This search asks which of 15 crystals of two elements reaches a density of 9.211 g/cm³, with a tolerance of 0.500 g/cm³. The calculations use PW91 in VASP and treat the candidates one by one.

The following table lists the candidates together with their mean atomic mass, which is already known.

```
candidate    structure  mean atomic mass (u)
TaF3         ReO3 type                  59.5
Au2Pb      cubic Laves                 200.4
CoO            WC type                  37.5
PbO2          P4_2/mnm                  79.7
CuPt            P4/nmm                 129.3
GaAs          wurtzite                  72.3
BaO2            I4/mmm                  56.4
RhO2          fluorite                  45.0
YHg          CsCl type                 144.7
HgSe       zinc blende                 139.8
AlAs       zinc blende                  51.0
SnSe2        CdI2 type                  92.2
TiPd            P4/mmm                  77.1
TaSe2        CdI2 type                 113.0
AlCl         rock salt                  31.2
```

Earlier work on crystals of two elements shows a trend that helps here, since a higher mean atomic mass tends to come with a higher density. Following this trend, we can pick the next candidate more sensibly. Our first choice is TaF3. Its density turns out to be 5.628 g/cm³. This is too low, so we next try a crystal with a higher mean atomic mass: TaSe2, whose mean atomic mass is 113.0 u. It gives 7.813 g/cm³. Estimate by straight line: mean atomic mass ≈ 147.2 u. Next YHg (144.7 u): 9.298 g/cm³. With this result we have found the crystal we were after, and no further calculations are needed. In total, the search for 9.211 g/cm³ took three runs.